## Finding the biaxial strain in the (010) plane that gives AlGaO3 (C2/m) a chosen band gap

This search uses HSE06@PBE in GPAW 26.7.0 to find the biaxial strain in the (010) plane at which AlGaO3 (C2/m) reaches a band gap of 4.38 eV within 0.03 eV. The structures themselves come from an earlier relaxation with PBE, not from the method used for the properties. Only a fixed set of settings is available for the runs, namely -1.2, 0, +1.2 and +2.4 %.

Our first calculation is at 0 %. The result is 4.76 eV.

This is too high, and a single run does not tell us which way to go. So we make a second run, at -1.2 %, which gives 4.92 eV.

A straight line through the last two runs reaches the target at about +2.8 %. The nearest available setting is +2.4 %, which gives 4.40 eV.

This meets the target within the tolerance, and the search stops here. All together, three runs were made.